**Crystals that contain hafnium screened for a target Young's modulus**

The question is this. Which of 9 crystals that contain hafnium has a Young's modulus of 181.6 GPa, within 7.0 GPa? The Young's modulus is calculated for one candidate at a time, with MACE-MPA-0 in MACE. We begin with known results. Earlier calculations provide the volume per atom of each candidate, as listed below.

```
candidate	structure	volume per atom (Å³)
SrHfS3	cubic perovskite	24.5
HfTi2CN2	Immm	10.5
HfTaGaCo3	P-6m2	13.6
ZrHfSn2O8	P2	12.5
Hf2CO	R-3m	12.2
Zr3Hf4TiO4	Cm	15.4
HfSiS4	I4_1/amd	21.2
HfTi2RuO8	C2/m	11.3
HfRuSi	half-Heusler	18.3
```

For crystals that contain hafnium, earlier results indicate that the volume per atom and the Young's modulus tend to move in opposite directions. This informs which candidate to try. The starting candidate is HfRuSi. The value obtained is 126.9 GPa. The result lies below the target. We therefore turn to a crystal with a smaller volume per atom: HfTaGaCo3, at 13.6 Å³. Its value is 151.0 GPa. The value is too low. A smaller volume per atom is called for, so Hf2CO comes next (12.2 Å³). The result is 281.8 GPa. A straight line through the two latest results suggests a volume per atom of about 13.3 Å³. Since ZrHfSn2O8 lies nearest, at 12.5 Å³, it is calculated next. The value is 181.7 GPa. With this result the target is met. The search ends here.